This section records a search for the share of Zr replaced by Hf that brings the density of ZrMn2 (P6_3/mmc) to 8.95 g/cm³, with a tolerance of 0.20 g/cm³. All runs use PBEsol in Quantum ESPRESSO 7.5. Calculations are available only at the following settings: 0, 25, 50, 75 and 100 %.

A first calculation at 100 % gives 11.81 g/cm³. The search proceeds to 75 % and obtains 10.86 g/cm³. This follows from the first run, made at the edge of the range, having returned too high a value, which left only one side to explore.

On a straight line through the two latest runs, the target falls at about 25 %. At 25 %, the nearest setting, the value is 9.00 g/cm³. This is within the tolerance, and the search ends after three runs.